For Nb3B2 (P4/mbm), the question is what share of Nb replaced by Hf gives a volume per atom of 13.5 Å³, within 0.1 Å³. Runs at different settings were calculated in the unnamed code with HSE06. No settings other than 0, 16.7, 50, 83.3 and 100 % can be used in the calculations.

The search starts at 83.3 %, where the result is 14.3 Å³. The value is above the target. Since a single run does not show the direction, a second run at 100 % is needed, and it gives 14.7 Å³. The last two results suggest, using a straight line, that the target lies at about 50 %. The run at 50 %, the nearest available setting, gives 13.5 Å³. The result is within the tolerance, so the search is complete after three runs.